## Setting the volume per atom of NbMoSnSe6 (P3m1) through the pressure

At which pressure does the volume per atom of NbMoSnSe6 (P3m1) reach 21.868 Å³, within 0.100 Å³? Answered by vdW-DF-cx calculations in SIESTA. The settings are limited to 0, 2, 4 and 8 GPa.

Run 1, at 8 GPa, gives 20.114 Å³.

Because pressure lowers the volume per atom and the current value is too low, 2 GPa is tried next. It gives 21.803 Å³. The target of 21.868 Å³ is met within tolerance, so the search stops here.